The question: at which biaxial strain in the (010) plane does the band gap of Zr2TiGeO8 (Cm) reach 3.64 eV, within 0.01 eV? We answer it with r2SCAN calculations in GPAW. The available settings are -3.6, -2.4, -1.2 and 0 %. No other values can be run.

First run: 0 %. Result: 3.43 eV.

As the first run was made at an end of the range and fell short, there is just one direction left to explore. Trying −2.4 % gives 3.57 eV.

Draw a straight line through the last two points. It hits the target near −3.6 %. The next run is at −3.6 % and gives 3.64 eV.

This meets the target of 3.64 eV. The search took three runs.